**Biaxial strain in the (0001) plane as a route to a target density in SrPbF4 (R-3m)**

Which biaxial strain in the (0001) plane gives SrPbF4 (R-3m) a density of 5.96 g/cm³, within 0.01 g/cm³, is determined here by calculations with PBE in VASP. Runs could be performed at -2, -1, 0, +1 and +2 % and at no other settings.

Starting at −2 %, the value obtained is 6.02 g/cm³. The value so far was too high. Since stretching a crystal usually lowers its density, the next run moved to −1 %, which gave 5.96 g/cm³. That result is within the tolerance, and no further runs were needed.